Question: which of 8 crystals that contain aluminium has a mean nearest-neighbour distance of 2.6229 Å, within 0.0300 Å? The mean nearest-neighbour distance is calculated with HSE06 in VASP, one candidate at a time. Candidates and their known mean atomic mass:

| candidate | structure | mean atomic mass (u) |
|---|---|---|
| AlInP2 | I-42d | 51 |
| Al3CuAs2Te2 | P-4m2 | 69 |
| AlCoNO | Pmc2_1 | 29 |
| Mg2AlAgS4 | Ama2 | 39 |
| Y2AlCu3O6 | C2/m | 41 |
| Al2Ga2Sb3P | Cmm2 | 74 |
| Al2AsP | Pmn2_1 | 40 |
| Mg2ZnAl3Sb3Te3 | Cm | 79 |

For crystals that contain aluminium, earlier results indicate that the mean nearest-neighbour distance is mostly larger when the mean atomic mass is higher. This is used to select candidates.

1. The search begins with AlCoNO, for which the calculated mean nearest-neighbour distance is 1.8677 Å.
2. Since the result falls short of the target, the search turns to Mg2ZnAl3Sb3Te3, whose mean atomic mass is higher, at 79 u. Its result is 2.6869 Å.
3. Linear estimate from the last two points: target at a mean atomic mass of about 75 u. Closest remaining candidate: Al2Ga2Sb3P, at 74 u. Result: 2.5147 Å.

The closest result was that of Mg2ZnAl3Sb3Te3, 2.6869 Å. By the computed values and the search rule, the wanted mean atomic mass lies between 74 u and 79 u. The list of untried candidates contains none in this range, and the search ends here without a match.